Which of these 13 crystals that contain titanium has a density of states near the Fermi level of 0.20 states/eV per atom, within 0.02 states/eV per atom? I calculated the density of states near the Fermi level with rVV10 in Quantum ESPRESSO 7.5, one candidate at a time. Before these calculations, the structures had been relaxed with PBEsol. I had the mean atomic mass for every candidate beforehand. Here it is:

```
candidate           mean atomic mass (u)
TiNbWN3 (P3m1)                      61.1
Ti4VN5 (R-3m)                       31.2
ZrHfTiN3 (Imm2)                     59.9
TiS (NiAs type)                     40.0
Ti2CN (R-3m)                        30.4
HfTiN (Cmmm)                        80.1
TiNbMoN3 (P3m1)                     46.5
Sr2TiNbO6 (P4/mmm)                  41.2
TiTaRu2 (P4/mmm)                   107.7
HfTiSi4 (F222)                      56.4
Ti3Sn (Cmcm)                        65.6
TiTe (NiAs type)                    87.7
TiSi (Pnma)                         38.0
```

Among crystals that contain titanium, a higher mean atomic mass has mostly gone with a higher density of states near the Fermi level in earlier results, so I let that guide which candidate to try.

First candidate: HfTiN, with 0.45 states/eV per atom.

Since the result is above the target, I picked HfTiSi4, with a lower mean atomic mass of 56.4 u. Its result is 0.34 states/eV per atom.

Above the target, so I went to a lower mean atomic mass. Sr2TiNbO6 (41.2 u) gives 0.20 states/eV per atom.

This crystal is the match, and the search is finished after three runs.